We searched for the biaxial strain in the (001) plane that brings the volume per atom of SiCN2 (Pmn2_1) to 9.22 Å³ within 0.02 Å³, using PBEsol in the unnamed code. We can run at 0, +1, +2 and +3 % and at no other setting.

At 0 %, the starting value is 8.93 Å³. Because stretching a crystal usually gives it more volume, a result that is too low points to +1 %. That run gives 9.04 Å³.

A straight line through the last two runs reaches the target near +2.6 %. The nearest available setting, +3 %, gives 9.23 Å³. This lies close enough to the target of 9.22 Å³, and the search is complete after three runs.